From a set of 8 films that contain silicon, a crystal with an ionisation energy of 7.953 eV, within 0.100 eV, is to be found. For this, HSE06@PBE calculations in GPAW are carried out on one candidate after another. All calculations used structures that had previously been relaxed with PBEsol.

For each candidate, the band gap has already been calculated. The values are as follows.

| candidate | crystal structure | film | band gap (eV) |
|---|---|---|---|
| Zr3Si3S4O8(001) | – | 8 Å, S at the surface | 2.42 |
| MgSiP2(010) | Pna2_1 | 8.1 Å | 2.32 |
| Si2PbC3(11-20) | P3m1 | 9.9 Å | 0.88 |
| Si2Sn(11-20) | P3m1 | 8.2 Å, H-capped | 1.77 |
| SiO2(010) | Cc | 8.7 Å | 3.66 |
| SiGeSn2O8(100) | Cmm2 | 9.6 Å | 2.55 |
| ZnSiN2(100) | Pna2_1 | 5.2 Å | 3.63 |
| SiC(110) | zinc blende | 9.2 Å, H-capped | 2.98 |

In earlier results for films that contain silicon, the ionisation energies and band gaps mostly rise together: a larger band gap goes with a higher ionisation energy. The search draws on this.

The search starts with Si2Sn(11-20), for which the calculation gives 4.979 eV.

Since the value falls short of the target, the next candidate should have a larger band gap. The calculation for SiO2(010), whose band gap is 3.66 eV, gives 7.923 eV.

This crystal is therefore the one sought, and the search ends here.